For GaAlN2 (P3m1), the question is at which thickness of a film with (11-20) faces the electron affinity reaches 3.897 eV, within 0.020 eV. Calculations with PBEsol in VASP answer it one run at a time. The calculations can only be carried out at a fixed set of settings, namely 4.7, 6.3, 7.9 and 9.4 Å.

A first calculation at 7.9 Å yields 3.604 eV. Since the result lies below the target and one run says nothing about the trend, a second run follows at 9.4 Å. The result is 3.539 eV. The result went in the wrong direction, so the search switches to the other side, at 4.7 Å, which gives 3.899 eV. This is close enough to the target of 3.897 eV, so the search stops after three runs.